Problem: for W3MoSe4S4 (P3m1), which strain along [1-100] under uniaxial stress brings the transverse strain to -0.21 % within 0.04 %? Each trial is a PBE+D3(BJ) calculation in VASP. Only the settings -2.4, -1.2, +1.2 and +2.4 % can be used for runs.

The first run, at +2.4 %, gives -0.40 %. The value is too low. We know that a crystal that is stretched in one direction usually shrinks across it, so +1.2 % is the setting to try, and it yields -0.20 %. Close enough to -0.21 %, within the tolerance. Done. Exactly -0.21 % would lie at about +1.26 %, by interpolation between the runs.